Task: find the share of Li replaced by Na at which the mean nearest-neighbour distance of Li2O (antifluorite) reaches 2.3992 Å, within 0.0200 Å. Calculations with PBEsol in ABINIT answer this. Runs are possible only at 0, 37.5, 62.5, 75 and 100 %.

The first run, at 62.5 %, gives 2.2517 Å. Too low so far. With a single point the direction is unknown, so 37.5 % is tried next, giving 2.1326 Å.

The last two results, joined by a straight line, point to about 93 %. At 100 %, the closest setting, the value is 2.3917 Å. That is within the tolerance of the target, so the search ends.